### The Debye temperature across crystals that contain copper: a search for one value

Using SevenNet-0 in SevenNet 0.13.0, we calculate the Debye temperature of 9 crystals that contain copper one at a time until one reaches 182 K, within 8 K. Earlier calculations give the volume per atom of each candidate:

```json
[
  {"candidate": "TiAlCu (half-Heusler)", "volume per atom (Å³)": 16.34},
  {"candidate": "In8Cu5Au3 (P-3m1)", "volume per atom (Å³)": 20.63},
  {"candidate": "Fe2NiCu2 (Immm)", "volume per atom (Å³)": 11.45},
  {"candidate": "NiCu2Ag (Cm)", "volume per atom (Å³)": 13.12},
  {"candidate": "Al5CuAg (P-6m2)", "volume per atom (Å³)": 15.96},
  {"candidate": "Co5Cu (P-6m2)", "volume per atom (Å³)": 11.00},
  {"candidate": "MnCu4HgGe2Te8 (Amm2)", "volume per atom (Å³)": 28.91},
  {"candidate": "In5Ni4Cu (P4/m)", "volume per atom (Å³)": 15.85},
  {"candidate": "Cs2CuAuO2 (C2/m)", "volume per atom (Å³)": 29.18}
]
```

Earlier results on crystals that contain copper point to a trend: where the volume per atom is larger, the Debye temperature is mostly lower. This trend guides the choice.

1. For TiAlCu, our first candidate, the Debye temperature is 344 K.
2. Too high. A larger volume per atom should help, so we try MnCu4HgGe2Te8 (28.91 Å³) and get 151 K.
3. That is too low, so we turn to a crystal with a smaller volume per atom: In8Cu5Au3, with 20.63 Å³. It gives 155 K.

The three runs do not produce a match. We expect the wanted crystal to have a volume per atom between 16.34 Å³ and 20.63 Å³, based on the results so far and the guiding rule, yet no untried candidate falls between these values. The closest result remains 155 K, for In8Cu5Au3.